## Searching crystals of the CsCl type for a chosen entropy at 298 K

To find an entropy at 298 K of 30.9 J/(K·mol of atoms), within 0.6 J/(K·mol of atoms), among 11 crystals of the CsCl type, we evaluate the candidates one at a time with PBEsol in Quantum ESPRESSO 7.5. Earlier calculations give the mean nearest-neighbour distance of each candidate, as the table below lists.

```
candidate,mean nearest-neighbour distance (Å)
NbMo,2.76
WMo,2.72
TiRe,2.67
LaHg,3.32
CaCd,3.26
TiRu,2.64
HfRu,2.78
ZrRu,2.80
ScZn,2.85
LiPb,3.04
ScAg,2.93
```

The search draws on a trend among crystals of the CsCl type: in earlier results, those with a larger mean nearest-neighbour distance mostly show a higher entropy at 298 K.

First in line is TiRe, with a calculated entropy at 298 K of 29.5 J/(K·mol of atoms).

Since the value is too low, the search moves to WMo, whose mean nearest-neighbour distance is larger at 2.72 Å. Its result is 30.5 J/(K·mol of atoms).

This crystal is the one the search looks for, so the search ends.